For LaTaSiGeO8 (I-4m2), the biaxial strain in the (100) plane that brings the volume per atom to 12.92 Å³ within 0.03 Å³ was sought through calculations with PBE in CP2K. Runs are restricted to the settings -1.5, -0.75, 0, +0.75 and +1.5 %.

A first run was made at 0 % and gave 12.65 Å³. The result up to this point was too low. This, together with the fact that stretching a crystal usually gives it more volume, led to +0.75 % being calculated next, and 12.78 Å³ was obtained. A linear estimate from the last two runs places the target near +1.56 %. The run was made at +1.5 %, the closest setting available, and gave 12.92 Å³. With this, the target was reached to within the tolerance after three runs in total.